## Pressure required for a target lattice parameter a in HfVW2N2 (P4mm)

Calculations with LDA in VASP 6.6.1 are used to find the pressure at which HfVW2N2 (P4mm) has a lattice parameter a of 3.0564 Å, within 0.0010 Å. No settings other than 0, 2, 4, 6 and 8 GPa can be used for runs.

A value of 3.0619 Å results from the initial run at 0 GPa. The value obtained so far is too high. Since pressure usually shortens the lattice parameters, 4 GPa was run next, and 3.0500 Å was obtained. A linear estimate from the last two runs places the target at about 1.8 GPa. The run is made at 2 GPa, the nearest available setting, and gives 3.0559 Å. This lies within the tolerance of the target, and the search is stopped here.